We search 8 crystals of two elements for a density of 3.991 g/cm³ within 0.200 g/cm³, calculating each candidate separately with r2SCAN in the unnamed code.

The following table gives the known mean atomic mass for all candidates.

```
candidate            mean atomic mass (u)
GaS (P6_3/mmc)                      50.89
FeS2 (Pnnm)                         39.99
Mo2Br (cubic Laves)                 90.60
SnO (P-62m)                         67.35
CdS (CsCl type)                     72.23
Zn2As (cubic Laves)                 68.56
YSn3 (Cu3Au type)                  111.26
Tl3O (Cu3Au type)                  157.28
```

This trend holds for crystals of two elements in earlier results: as the mean atomic mass gets higher, the density mostly gets higher. It guides which candidate comes next.

First, we calculate YSn3 and obtain 7.127 g/cm³. Too high, so we choose GaS, whose mean atomic mass is lower at 50.89 u. Its result is 3.748 g/cm³. From a straight line through the last two points, the target lies at a mean atomic mass near 55.23 u. The nearest remaining crystal, SnO at 67.35 u, returns 6.698 g/cm³. The search ends without a match. The results so far and the rule that guides the search indicate that the wanted crystal should have a mean atomic mass between 50.89 u and 67.35 u, but no untried candidate falls in that range. The closest result is that of GaS, at 3.748 g/cm³.